### Adjusting the biaxial strain in the (001) plane to reach a target band gap in LaTi2AgO6 (P4/mmm)

At which biaxial strain in the (001) plane does the band gap of LaTi2AgO6 (P4/mmm) reach 1.836 eV? We allow a tolerance of 0.006 eV and find the answer with PBEsol calculations in VASP. We cannot choose any setting we like here. The only ones we can run are 0, +1.2, +2.4 and +3.6 %.

Our first calculation is at +3.6 %, and the result is 1.710 eV.

A value that is too low at an extreme setting narrows the search a good deal: only the settings on one side are left. Following this, we move on to +2.4 %. The calculation gives 1.750 eV.

The last two runs define a straight line, and that line reaches the target near −0.2 %. The closest setting on offer is 0 %. It gives 1.834 eV.

We have reached 1.836 eV within the tolerance, and the search ends here.

The table below lists every run described above, in the order in which it was made.

\begin{tabular}{lr}
\hline
strain (\%) & band gap (eV) \\
\hline
3.6 & 1.710 \\
2.4 & 1.750 \\
0 & 1.834 \\
\hline
\end{tabular}